### A crystal with a chosen band gap among crystals of space group Cm

The task is to find which of 11 crystals of space group Cm has a band gap of 1.9 eV, within 0.1 eV. The band gap is calculated for one candidate at a time, with GLLB-SC in GPAW. The crystal structures were relaxed beforehand with PBEsol. Known values of the mean atomic mass for the candidates are these.

```
candidate	mean atomic mass (u)
GeSiC2	31
GeB12C2	15
Cd2Sn2SeS3	80
SnPBr	77
Zn4Be2Te2Se3S	67
Zn4Be2Se3S3	51
ZnPb4SeS4	110
Mg3Zn2CdTe6	90
HgPb5Te5S	159
Ga5SbAs4	77
Cd3PbTe2Se2	120
```

Earlier results for crystals of space group Cm show a trend. Those with a higher mean atomic mass mostly have a smaller band gap. This guides the choice. The rule applies only to crystals of space group Cm.

First candidate: Cd2Sn2SeS3. The calculation gives 0.5 eV. This lies below the target. The search moves to a lower mean atomic mass. The candidate is GeSiC2 (31 u), and it gives 3.9 eV. The last two results suggest, on a straight line, a mean atomic mass of about 60 u. The nearest candidate still open is Zn4Be2Te2Se3S (67 u). Its result is 1.9 eV. It matches the target of 1.9 eV. The search stops after three runs.